The question is at what number of layers the band gap of WS2 (R3m) equals 0.968 eV, give or take 0.050 eV. Each run is a PBEsol calculation in FLEUR. The crystal structures were relaxed beforehand with PBE+D3(BJ). The available settings are 1, 2, 3 and 4 layers, and no others.

At 3 layers, the result is 1.099 eV. The value is above the target. To see which way the setting acts, we try 2 layers and get 1.337 eV.

That step made things worse. Going the other way, to 4 layers, gives 0.982 eV. That is within the tolerance, so the search stops here.